The target was a formation energy of -0.640 eV/atom, within 0.050 eV/atom, and the candidates were 10 crystals that contain tin. I calculated them one at a time with PBE+D3(BJ) in VASP.

The table below lists the volume per atom of each candidate, taken from earlier calculations.

```
candidate   structure  volume per atom (Å³)
Cd3Sn5O8         Imm2                  17.2
W2Sn2SeS7          Cm                  20.7
TiSn2Se6          R-3                  24.0
MgCdGeSnO6         R3                  11.2
MgSn5O6          Pmm2                  17.4
SnPI             P3m1                  28.0
Cd2Sn2TeS3       P3m1                  29.4
Sn2TeSe2S       P-3m1                  25.8
ZrTiSn2S8          P2                  21.6
ZrSnTe4          P2/m                  30.5
```

I relied on a trend seen in earlier results for crystals that contain tin: a larger volume per atom mostly came with a higher formation energy.

The first candidate was Cd3Sn5O8, and its formation energy came out as -1.117 eV/atom. Too low, so I moved to a larger volume per atom and tried ZrTiSn2S8, whose volume per atom is 21.6 Å³. The result was -0.963 eV/atom. Since the value was too low, I went for Sn2TeSe2S, with a larger volume per atom of 25.8 Å³. It came out at -0.171 eV/atom. A straight line through the last two results put the target at a volume per atom of about 23.3 Å³. Of the crystals left, TiSn2Se6 came nearest (24.0 Å³), and it gave -0.543 eV/atom. No untried candidate had a volume per atom between 21.6 Å³ and 24.0 Å³, which is where the results and the search rule placed the crystal we were after. I closed the search at that point. The closest value came from TiSn2Se6, at -0.543 eV/atom.